### A target band gap among crystals of space group Immm

Question: which of 10 crystals of space group Immm has a band gap of 1.74 eV, within 0.30 eV? The band gap is calculated with PBE+D3(BJ) in CP2K, one candidate at a time.

Known beforehand is the mean atomic mass of every candidate:

| candidate | mean atomic mass (u) |
|---|---|
| CsO | 74.45 |
| CuAgAu2Sn2 | 133.80 |
| SiGe3O8 | 31.16 |
| InCd3 | 113.01 |
| Mg2SnSe3 | 67.37 |
| Na2LiF3 | 18.32 |
| NaLi2F3 | 15.64 |
| Mg2SnS3 | 43.92 |
| Sb2Te3 | 125.26 |
| Mg2SnTe3 | 91.69 |

Guide: among crystals of space group Immm, earlier results link a higher mean atomic mass with a smaller band gap in most cases.

For Na2LiF3, the first candidate, the band gap is 6.68 eV. The result is above the target. A higher mean atomic mass is needed, so Mg2SnTe3 (91.69 u) comes next and gives 0.00 eV. A linear estimate puts the target at a mean atomic mass of about 72.58 u. CsO, at 74.45 u, is the nearest remaining candidate and gives 1.69 eV. The target of 1.74 eV is met by CsO, at 1.69 eV.